Determination of the pressure at which WSi2 (I4/mmm) attains a specified lattice parameter a

At what pressure does the lattice parameter a of WSi2 (I4/mmm) reach 3.15 Å, within 0.01 Å? Calculations with r2SCAN in GPAW are used to answer this. Results can be obtained at 0, 5, 10, 15 and 20 GPa and at no other setting.

The initial run is made at 0 GPa and gives 3.22 Å. The last value was too high, and pressure usually shortens the lattice parameters. Accordingly, 5 GPa is tried next and yields 3.19 Å. Drawing a straight line through the two latest results gives roughly 11.7 GPa. The run is made at 10 GPa, the nearest available, and returns 3.17 Å. Linear estimation from the last two runs suggests 15.0 GPa. Taking the nearest available setting, 15 GPa, one obtains 3.15 Å. This falls within the tolerance of the target, so the search ends.